The search concerns FeSiGe (Cmmm): which biaxial strain in the (001) plane gives a volume per atom of 13.12 Å³, within 0.03 Å³? It is carried out with PET-OMat-S in UPET. The available settings are limited to -3, -2, -1 and 0 %.

First, 0 % is tried, giving 13.49 Å³.
The value so far is too high. Since stretching a crystal usually gives it more volume, −1 % was run next. It gave 13.29 Å³.
The last two runs, joined by a straight line, point to about −1.8 %. At −2 %, the nearest available, 13.11 Å³ is obtained.
With this, the target of 13.12 Å³ is matched within the tolerance. The search ends here.